### Tuning the volume per atom of NiPt7Si7Ge (Pm) by strain along [010] under uniaxial stress

The question is at which strain along [010] under uniaxial stress the volume per atom of NiPt7Si7Ge (Pm) reaches 15.081 Å³, within 0.006 Å³. Calculations with PET-OMat-S in UPET 0.3.1 answer it. Runs are available only at -2.4, -1.2, 0, +1.2 and +2.4 %.

Run one is at 0 % and gives 15.137 Å³. The last result was too high. The next setting was chosen on the side indicated by a known effect. That effect is that stretching a crystal usually gives it more volume. With −2.4 %, the value is 15.078 Å³. The search finished after two runs. The last result is within the tolerance. An exact value of 15.081 Å³ would lie at about −2.28 %, by interpolation between the runs.